## Volume per atom of MgMn3Cd2Te6 (P4/mmm) as a function of pressure

This experiment determines, with PBEsol in GPAW 26.7.0, the pressure at which MgMn3Cd2Te6 (P4/mmm) has a volume per atom within 0.060 Å³ of 23.883 Å³. Only the settings 0, 1, 2 and 3 GPa are available for the calculations.

An initial run at 0 GPa returns 24.743 Å³. At this stage the result is too high, and pressure lowers the volume per atom. Setting 2 GPa is therefore run next. It gives 23.882 Å³. The value is within the tolerance, which ends the search after two runs.